The task is to find which of 13 crystals of 5 elements has a band gap of 2.441 eV, within 0.100 eV. We calculate the band gap for one candidate at a time with rev-vdW-DF2 in CP2K. The geometries come from an earlier relaxation with PBE.

For every candidate, the mean atomic mass is known beforehand and listed here.

| candidate | structure | mean atomic mass (u) |
|---|---|---|
| Y3ZnTlAsP3 | R3m | 78.26 |
| Y4Sc2AlInN8 | P1 | 43.71 |
| Sc3AlGa2B2N8 | C2 | 27.19 |
| Li4Sc2TaNbS8 | C2/m | 40.50 |
| Zn3CdHgPbSe6 | Cm | 99.18 |
| ScAl3Ga2B2N8 | Cm | 24.94 |
| ScAlGaInO6 | R3 | 35.25 |
| ScAlGaBN4 | Aem2 | 26.06 |
| Y3ZnTlAs3P | R3m | 88.02 |
| Ge3PbTe2SeS | Pmm2 | 98.92 |
| Sc2GaInCd2O8 | C2/m | 44.80 |
| BaSrHfTiO6 | Pmmm | 54.73 |
| ScAl2Ga4InN8 | I-4m2 | 37.79 |

For crystals of 5 elements, earlier results suggest that the mean atomic mass and the band gap move in opposite directions: a higher mean atomic mass mostly means a smaller band gap. The choice of candidate follows this rule. The search begins with Zn3CdHgPbSe6. Its band gap is 0.930 eV. The value is below the target, so we go to a lower mean atomic mass. BaSrHfTiO6, with 54.73 u, gives 2.263 eV. From a straight line through the last two results, the target should sit at a mean atomic mass of about 48.79 u. Sc2GaInCd2O8, with 44.80 u, is the nearest remaining candidate and gives 1.731 eV. The result for Sc2GaInCd2O8 breaks the rule of thumb, a reminder that the mean atomic mass is not the only factor. The search continues. To bring the result up, we choose Sc3AlGa2B2N8, whose mean atomic mass of 27.19 u is lower. Its result is 2.397 eV. With this result, the crystal we were after has been found.